Among 16 crystals that contain selenium, a crystal with a formation energy of -0.2939 eV/atom within 0.0400 eV/atom is sought. The candidates are calculated one after another with PBEsol in VASP. Each candidate's mean atomic mass, already known, is given in the table below.

\begin{tabular}{lrr}
\hline
candidate & structure & mean atomic mass (u) \\
\hline
VAuSeO & Pmm2 & 85.72 \\
Zn3Se2S & Imm2 & 64.36 \\
Pd4Te3Se4S & P1 & 96.37 \\
Mg3Cd2Hg5TeSeS8 & Pm & 88.19 \\
Al4SeS3 & Pm & 35.38 \\
Fe2Se3 & R-3c & 69.72 \\
LiBTeSe & Pmm2 & 56.08 \\
MgPb2TeSe2 & Imm2 & 120.71 \\
TlCuSe2 & I-42d & 106.47 \\
Mg6TeSeS4 & P3m1 & 40.05 \\
Cu2HgPbSeS3 & Cm & 88.75 \\
Mn3BeSe4 & P-43m & 61.21 \\
Mg7CdTe2Se2S4 & Pm & 51.50 \\
Mg2Cd4HgSe7 & R3m & 89.40 \\
LiSe & P6\_3/mmc & 42.96 \\
Cu6TeSe3S2 & P3m1 & 67.49 \\
\hline
\end{tabular}

In earlier results for crystals that contain selenium, crystals with a higher mean atomic mass were mostly found to have a higher formation energy, and this was taken into account in choosing the next candidate. The search is begun with Mg6TeSeS4, giving -1.2496 eV/atom. The value is too low, and TlCuSe2, having a higher mean atomic mass of 106.47 u, is therefore examined. It gives -0.2074 eV/atom. A linear estimate from the two most recent results suggests a mean atomic mass of roughly 100.96 u. The closest candidate left is Pd4Te3Se4S, at 96.37 u, which yields -0.2841 eV/atom. This crystal meets the target within the tolerance and is thus the one being looked for.